This entry records a search among 15 crystals that contain indium for one with a band gap of 0.80 eV, within 0.08 eV. Candidates are calculated one after another with PBE, using CP2K. All structures used here had previously been relaxed with PBEsol. For each candidate, the mean atomic mass is known in advance:

| candidate | mean atomic mass (u) |
|---|---|
| ScGa2InN4 (P-42m) | 44.4 |
| In3SbAsP (P3m1) | 95.4 |
| MgAlInO4 (R3m) | 32.9 |
| In6WO12 (R-3) | 56.0 |
| Sc2GaIn2N5 (R3m) | 45.9 |
| In3Ag3SnSb (Pmm2) | 113.6 |
| Sc5AlIn2N8 (P2) | 37.1 |
| Y3Al3In2N8 (Cm) | 43.1 |
| AlGa3In2N6 (P1) | 45.8 |
| Ga4In3N7 (R3m) | 51.5 |
| Sc3AlIn2N6 (Cm) | 39.6 |
| InNiAg (P3m1) | 93.8 |
| Li2InPd (F-43m) | 58.8 |
| InPd2Sn (P4/mmm) | 111.6 |
| Ga3InN4 (Amm2) | 47.5 |

For crystals that contain indium, previous results suggest that the band gap is mostly smaller when the mean atomic mass is higher, and the candidates are chosen with this in mind.

First, In3SbAsP is calculated: 0.00 eV. The value is below the target. The next candidate has a lower mean atomic mass: Li2InPd, at 58.8 u, which gives 0.00 eV. The result falls short of the target, so a crystal with a lower mean atomic mass is needed. MgAlInO4, with 32.9 u, gives 2.64 eV. On a linear estimate, the target corresponds to a mean atomic mass near 51.0 u. Among the remaining crystals Ga4In3N7 is closest, at 51.5 u, and its result is 0.17 eV. The last two results, joined by a straight line, reach the target at a mean atomic mass of approximately 46.8 u. The next candidate is therefore Ga3InN4 (47.5 u), giving 0.83 eV. With this result the crystal sought has been found, and the search ends.